## Identification of a crystal with a specified minimum direct gap among crystals of space group I-4

From a set of 14 crystals of space group I-4, a crystal with a minimum direct gap of 4.56 eV, allowing a deviation of 0.20 eV, is to be found. Each candidate is calculated individually in VASP at the HSE06 level. The crystal structures used here had been relaxed beforehand with r2SCAN.

The following table gives the known mean atomic mass of every candidate.

| candidate | mean atomic mass (u) |
|---|---|
| In2CuAgTe4 | 113.93 |
| MgCu2SnS4 | 49.79 |
| GaAgSiSe4 | 74.51 |
| VBO4 | 20.96 |
| CdCu2GeTe4 | 102.82 |
| BaZrHfSnO6 | 62.17 |
| AlAg2BS4 | 47.72 |
| Zn4BeSe5 | 66.54 |
| GaCuSiSe4 | 68.18 |
| GaAuSiSe4 | 87.24 |
| BaZrHfPbO6 | 71.02 |
| BeAg2GeS4 | 53.20 |
| BeAg2PbSe4 | 93.48 |
| HfZnCu2S4 | 62.40 |

In earlier results for crystals of space group I-4, the minimum direct gap is mostly smaller when the mean atomic mass is higher. The selection of candidates is based on this.

The first candidate is In2CuAgTe4, for which a minimum direct gap of 0.93 eV is obtained.

The last result falls short of the target. A candidate with a lower mean atomic mass is therefore calculated: AlAg2BS4 (47.72 u), which yields 3.42 eV.

A lower mean atomic mass is sought in the next candidate because the last result lies below the target. This leads to VBO4, with 20.96 u, which gives 4.40 eV.

This is within the tolerance around the target of 4.56 eV, so this crystal is the one sought. The search is ended after three runs.